Which of 10 crystals of space group Cmmm has a maximum zone-centre phonon frequency without LO shift of 906.0 cm⁻¹, within 20.0 cm⁻¹? Candidates are calculated one by one with PET-OMat-S in UPET.

Mean nearest-neighbour distance of the candidates, from earlier calculations:

```
candidate    mean nearest-neighbour distance (Å)
Ir3RuSi8                                    2.46
CdCo4PbB4                                   2.10
CrNi5                                       2.46
Co2PdPt                                     2.65
ZrGeO4                                      1.96
CoNiCu2                                     2.48
CdCo6Cu2Si3                                 2.39
NiCu9Pt2                                    2.55
Ti3Nb2WN6                                   2.14
Fe3Co2Ni                                    2.46
```

For crystals of space group Cmmm, a larger mean nearest-neighbour distance has mostly gone with a lower maximum zone-centre phonon frequency without LO shift in earlier results. That trend steers the selection.

Run 1, Ir3RuSi8: 366.0 cm⁻¹. Result too low. Next candidate CdCo4PbB4, mean nearest-neighbour distance 2.10 Å, smaller than before. Result 896.4 cm⁻¹. This crystal meets the target within tolerance. The search stops here.